## Finding the share of S replaced by Te that gives Cu3SbS4 (I-42m) the wanted density

I looked for the share of S replaced by Te that brings the density of Cu3SbS4 (I-42m) to 6.23 g/cm³, within 0.07 g/cm³, using PBEsol in VASP 6.6.1. The calculations can only be done at 0, 25, 50, 75 and 100 %. Any answer has to come from that set.

Starting at 50 %, the result is 5.75 g/cm³. Too low. With only one point it isn't clear which way to move, so I tried 0 % next and got 4.82 g/cm³. Going by a straight line through the previous two points, the target should be near 76 %. At 75 %, the nearest setting on offer, the result is 6.05 g/cm³. Still not there, though the change went the right way. The next run, at 100 %, gives 6.27 g/cm³. That's within the tolerance, so the search is done. For exactly 6.23 g/cm³, interpolation between runs gives a setting of about 95.5 %.